Matching a target band gap within crystals that contain nitrogen

The task is to find, among 14 crystals that contain nitrogen, one with a band gap of 1.72 eV to within 0.10 eV. I run MS2 in GPAW 26.7.0 for one candidate after another. For the structures, I used the result of a relaxation with PBEsol done before these runs. The candidates and their known mean atomic mass are as follows.

\begin{tabular}{lrr}
\hline
candidate & structure & mean atomic mass (u) \\
\hline
Si2N2O & Cmc2\_1 & 20.04 \\
CdSiN2 & P3m1 & 42.13 \\
AlSbN2 & Cm & 44.19 \\
InN & NiAs type & 64.41 \\
ScAlN2 & P3m1 & 24.99 \\
Ti2W3CN4 & P3m1 & 71.53 \\
Ge3N4 & Fd-3m & 39.13 \\
ScAlN2 & R-3m & 24.99 \\
ScAlGaN3 & P3m1 & 30.61 \\
GaAlN2 & P3m1 & 31.18 \\
Al5C3N & P6\_3/mmc & 20.55 \\
YScN2 & P4/mmm & 40.47 \\
CdGeN2 & P3m1 & 53.26 \\
LiFeN & P6\_3mc & 25.60 \\
\hline
\end{tabular}

In earlier results for crystals that contain nitrogen, the band gap mostly went down when the mean atomic mass went up. This guides the search. I start with LiFeN, which gives 0.56 eV. The result is below the target. Next is Si2N2O, with a lower mean atomic mass of 20.04 u, which gives 5.43 eV. Above the target. A crystal with a higher mean atomic mass comes next, ScAlN2 (R-3m) with 24.99 u, giving 1.12 eV. Below the target. A crystal with a lower mean atomic mass comes next, Al5C3N with 20.55 u, giving 1.68 eV. This is the crystal I was looking for, so the search ends here.